The aim was to find, among 11 crystals of space group Pnma, one whose density of states near the Fermi level is 0.293 states/eV per atom to within 0.007 states/eV per atom, calculating candidates one after another with LDA in GPAW. Earlier calculations provide the volume per atom for the candidates, as summarised in the table.

```
candidate  volume per atom (Å³)
ZrSi                     16.920
NiSi                     11.565
PtGe                     15.815
NiB                       7.650
TiB                      10.155
PdSi                     14.299
HfSi                     16.363
PdB                       9.978
NiGe                     12.729
PtSi                     14.681
TiSi                     14.187
```

Among crystals of space group Pnma, a larger volume per atom has mostly gone with a lower density of states near the Fermi level in earlier results, and this guides which candidate to try. The first candidate is PtGe, whose density of states near the Fermi level comes out as 0.243 states/eV per atom. The result is under the target, so the next choice was TiSi, with its smaller volume per atom of 14.187 Å³. It gives 0.294 states/eV per atom. With this the target of 0.293 states/eV per atom is met within the tolerance, and this crystal is the answer.